# Screening crystals of two elements by maximum zone-centre phonon frequency without LO shift

Target: a maximum zone-centre phonon frequency without LO shift of 193 cm⁻¹, within 10 cm⁻¹. The candidates are 9 crystals of two elements. We run PBE calculations in CP2K 2026.2, one crystal after another.

Known values of mean atomic mass for the candidates:

| candidate | mean atomic mass (u) |
|---|---|
| Ba2Si3 (Imm2) | 71.8 |
| WC (P6_3mc) | 97.9 |
| HfAl (WC type) | 102.7 |
| HfSi2 (Immm) | 78.2 |
| PtSb2 (Pa-3) | 146.2 |
| PtSi (P4/nmm) | 111.6 |
| LiBi (P4/mmm) | 108.0 |
| Ge3C (P-4m2) | 57.5 |
| TiMo3 (Pm-3n) | 83.9 |

Earlier results for crystals of two elements show a trend. Those with a higher mean atomic mass mostly have a lower maximum zone-centre phonon frequency without LO shift. We use this to guide the choice. We start with Ba2Si3. The result is 418 cm⁻¹. Above target. The next choice is LiBi, with a higher mean atomic mass of 108.0 u. Its result is 260 cm⁻¹. The result is above the target. The next candidate should have a higher mean atomic mass. We take PtSi, whose mean atomic mass is 111.6 u, and get 381 cm⁻¹. The result for PtSi moved away from the target, against the rule of thumb. So the mean atomic mass is not all that matters. Since the value is too high, we look for a higher mean atomic mass. PtSb2 has 146.2 u. It gives 186 cm⁻¹. This is the crystal the search was after. It took four runs to find it.